Question: at what biaxial strain in the (0001) plane is the band gap of SiC2 (P-3m1) equal to 0.613 eV, within 0.020 eV? Method: r2SCAN calculations with VASP 6.6.1. Keep in mind that runs can be done at -1, -0.5, 0, +0.5 and +1 % and nowhere in between.

We start at 0 % and get 0.523 eV. The value is too low. With only one run we cannot yet tell which direction raises it, so a second run follows at -0.5 %: 0.438 eV.

A straight line through the last two runs reaches the target at about +0.53 %. The nearest available setting is +0.5 %, which gives 0.604 eV. This meets the target within the tolerance, and the search ends.